At which biaxial strain in the (110) plane does the strain normal to the plane of Nb3Ge (Pm-3n) come to 1.9 %, within 0.2 %? To answer this, LDA calculations are run in GPAW 26.7.0 at several settings. Runs are available only at the following settings: -2, -1, +1 and +2 %.

A first run is made at -1 %. It gives 1.0 %. Because a crystal that is stretched in a plane usually gets thinner across it, and the value so far is too low, the workflow moves to -2 %. This run gives 2.0 %. That is close enough to the target of 1.9 %, and the search stops after two runs.